### Which pressure gives ScAlN2 (P3m1) the volume per atom I want

Goal: a volume per atom of 11.3 Å³ for ScAlN2 (P3m1), within 0.1 Å³, by adjusting the pressure. Calculations: PBE, SIESTA. Runs are possible at 0, 5, 10, 15 and 20 GPa and at no other settings.

At 0 GPa the result is 12.6 Å³. The result so far is too high. Since pressure lowers the volume per atom, I moved to 10 GPa, which gives 11.3 Å³. This lies within the tolerance, which ends the search after two runs.